To find a crystal among 15 films that contain antimony with an electron affinity of 4.071 eV (within 0.030 eV), I calculated candidates one at a time using r2SCAN+rVV10 in VASP 6.6.1. Before these runs, all structures were relaxed with PBE.

The table below lists the band gap of each candidate, as known from earlier calculations.

\begin{tabular}{lrrr}
\hline
candidate & crystal structure & film & band gap (eV) \\
\hline
InAlSb2(11-20) & R3m & 11.4 Å & 0.8 \\
KSbS2(001) & C2/c & 5.9 Å & 1.7 \\
Ga5Sb3As2(11-20) & R3m & 8.5 Å & 0.9 \\
GaInSb2(11-20) & P3m1 & 9.1 Å & 1.1 \\
GaAlSb2(11-20) & P3m1 & 11.0 Å & 1.1 \\
Si15Sb2N18(0001) & – & 7 Å, Sb at the surface & 1.7 \\
Ge2Sb2Te5(010) & Cm & 12.2 Å & 0.6 \\
Ga2SbP(11-20) & – & 8 Å, Sb at the surface & 1.5 \\
Al4SbAsP2(010) & Cm & 4.1 Å & 2.3 \\
BSb(110) & zinc blende & 9.3 Å & 0.3 \\
Zr2Rh2BiSb(11-20) & R3m & 9.0 Å & 0.3 \\
Ga3SbP2(010) & Imm2 & 12.2 Å & 0.7 \\
Al3GaSb3As(11-20) & R3m & 4.3 Å & 1.7 \\
KMgSb(100) & P4/nmm & 19.4 Å & 1.4 \\
In3SbP2(100) & Imm2 & 8.7 Å & 1.3 \\
\hline
\end{tabular}

To pick the next candidate, it helps that earlier results for films that contain antimony show the electron affinity mostly falling as the band gap rises: a larger band gap tends to mean a smaller electron affinity.

First up is Ga2SbP(11-20), which gives 3.737 eV. Since the result is below the target, I picked GaInSb2(11-20), with a smaller band gap of 1.1 eV, and got 3.882 eV. From a linear estimate, the target should be near a band gap of 0.6 eV. Among the remaining crystals, Ge2Sb2Te5(010) (0.6 eV) is closest and gives 4.123 eV. A straight line through the last two results puts the target at a band gap of about 0.7 eV. Of those left, Ga3SbP2(010) comes nearest (0.7 eV), and it gives 4.085 eV. It falls within the tolerance, so the crystal has been found.